Using r2SCAN in VASP, we look for the pressure at which the band gap of Sr2CrN3 (P-1) comes to 0.85 eV, with a tolerance of 0.01 eV. The calculations are possible at 0, 3, 6 and 12 GPa and at no other setting.

At 0 GPa, our first run yields 0.92 eV. I start at one end of the range, and the result is too high. This leaves settings on one side only. With 6 GPa, the value becomes 0.87 eV. The last step goes in the right direction but not far enough, so we move on to 12 GPa. This gives 0.82 eV. Settings 6 GPa and 12 GPa sit next to each other, and their results enclose 0.85 eV. Neither one is close enough, so the search ends without a match. The nearest result comes from 6 GPa (0.87 eV). Interpolating linearly between them gives about 8.4 GPa.